We want to find the biaxial strain in the (010) plane at which W4Si5Ge3 (Cm) has a volume per atom of 14.24 Å³, give or take 0.04 Å³. To get there we run PBEsol calculations in GPAW. The list of possible settings is short: 0, +1.2, +2.4 and +3.6 %. Nothing outside that list can be run.

Starting at +3.6 %, we get 14.82 Å³. Here the physics tells us where to go: stretching a crystal usually gives it more volume. Our value is too high, so we step to +1.2 % and get 14.26 Å³. That is within the tolerance of the target, so the search ends here.